### Picking a crystal by its density from crystals that contain oxygen

Task: among 14 crystals that contain oxygen, find one with a density of 5.6 g/cm³ ± 0.1 g/cm³. Each candidate is calculated separately with PBEsol in Quantum ESPRESSO 7.5. The candidates and their known mean atomic mass:

| candidate | mean atomic mass (u) |
|---|---|
| Zn3GaInO6 (R3m) | 43 |
| TaNb2VO10 (P-4) | 41 |
| KLi3Nb4O12 (R3) | 31 |
| NbMnO4 (Cmmm) | 35 |
| Ca3MnO4 (C2/m) | 30 |
| Ag2PdPbO4 (I-4m2) | 74 |
| SrZrAl2O6 (Imm2) | 33 |
| LiGa2AgO4 (P3m1) | 40 |
| Sc3GaCu4O8 (P-3m1) | 37 |
| Ta2O5 (Pmmn) | 63 |
| BaCaHf2O6 (P4/mmm) | 63 |
| Zn6CuO7 (R3m) | 41 |
| SrTi2PbO6 (Imm2) | 49 |
| AlCoO3 (R-3) | 27 |

Earlier results for crystals that contain oxygen show that those with a higher mean atomic mass mostly have a higher density. This guides the choice of candidates. The first candidate is Zn6CuO7, with a density of 5.8 g/cm³. Above the target. Next is LiGa2AgO4, whose mean atomic mass is lower at 40 u, with a result of 5.5 g/cm³. This is the crystal that was looked for. Total: two runs.